# Pd (fcc): share of Pd replaced by Rh required for a given longitudinal speed of sound

This report covers a search for the share of Pd replaced by Rh that gives Pd (fcc) a longitudinal speed of sound of 4.7 km/s within 0.1 km/s, based on PBEsol calculations in VASP. No settings other than 0, 25, 50, 75 and 100 % can be run.

At 50 %, the first calculation yields 5.6 km/s.

Too high. With one point the trend is unknown, so 0 % is tried next, giving 4.7 km/s.

The search ends at 0 %, where the value is 4.7 km/s. Two runs were needed.